At what biaxial strain in the (111) plane does the volume per atom of VPt3 (Cu3Au type) reach 14.930 Å³, to within 0.010 Å³? We answer this with PBE calculations in VASP. Since calculations could be done at -1.5, -1, -0.5 and 0 % only, the question must be answered among these values.

We begin at -1.5 % and obtain 14.737 Å³. -1 % is the next choice: the value is too low, and stretching a crystal usually gives it more volume. It yields 14.832 Å³.

The linear estimate from the last two runs is about -0.48 %. The nearest setting we can use is -0.5 %, giving 14.927 Å³. We have thus reached 14.930 Å³ within the tolerance, and the search finishes here.